For Al4C3 (R-3m), we seek the strain along [0001] under uniaxial stress giving a volume per atom of 11.696 Å³, with a tolerance of 0.010 Å³, from PBEsol calculations carried out in VASP. Calculations are available only at 0, +0.8, +1.6 and +2.4 %.

The calculation at 0 %, the starting point, gives 11.486 Å³. The value so far is too low. Since stretching a crystal usually gives it more volume, the next run used +0.8 %, which gave 11.556 Å³. From the last two runs, a linear estimate puts the target at about +2.40 %. The closest available setting is +2.4 %, which gives 11.697 Å³. The target of 11.696 Å³ is thus met within the tolerance, and the search stops here.